Which of 8 films that contain antimony has an ionisation energy of 4.86 eV, to within 0.04 eV? To find out, the ionisation energy is calculated for one candidate at a time with PBEsol in Quantum ESPRESSO 7.5. Each structure had first been relaxed with PBE, a separate method from that used for the calculations themselves. The table that follows sets out the band gap for each candidate, taken from earlier calculations.

```
candidate       crystal structure                     film  band gap (eV)
Ga3Sb2As(110)                   –  13 Å, As at the surface          0.365
B2SbP(11-20)                 P3m1                    3.5 Å          0.743
Al5SbAsP3(100)                  –   8 Å, Sb at the surface          1.157
GaSb(110)                       –  13 Å, Sb at the surface          0.373
Ga3SbP2(010)                 Imm2                   18.2 Å          0.443
PbSb2O6(11-20)              P-31m                   10.8 Å          2.301
BaCdSbF(100)               P4/nmm                    9.3 Å          0.810
In3SbP2(010)                 Imm2                   13.1 Å          0.356
```

Looking at earlier results for films that contain antimony, a larger band gap generally comes with a higher ionisation energy. This trend, limited to films that contain antimony, shapes the search. First up is BaCdSbF(100): its ionisation energy comes out at 3.27 eV. Since the value is below the target, a crystal with a larger band gap comes next. PbSb2O6(11-20), whose band gap is 2.301 eV, yields 7.25 eV. Since the value is above the target, a crystal with a smaller band gap comes next. Al5SbAsP3(100), whose band gap is 1.157 eV, yields 5.43 eV. The search ends here without a match. Judging by the results so far and the rule that steered the search, the crystal we are after should have a band gap between 0.810 eV and 1.157 eV, yet none of the candidates still untried falls in that window. The nearest result came from Al5SbAsP3(100), at 5.43 eV.